BaSrTi2O6 (Fm-3m): minimum direct gap controlled by shear strain between [110] and [001]

A series of PBE calculations with Quantum ESPRESSO 7.5 was used to identify the shear strain between [110] and [001] at which the minimum direct gap of BaSrTi2O6 (Fm-3m) comes to 1.720 eV, within 0.006 eV. Calculations are available only at the following settings: 0, +1.5, +3 and +4.5 %.

The first run, at +1.5 %, gives 1.757 eV. This lies above the target. A second run at +3 %, needed to determine the direction of change, yields 1.716 eV. The result is within the tolerance, so no further runs were required. Interpolation between the calculated points places the exact value of 1.720 eV near +2.85 %.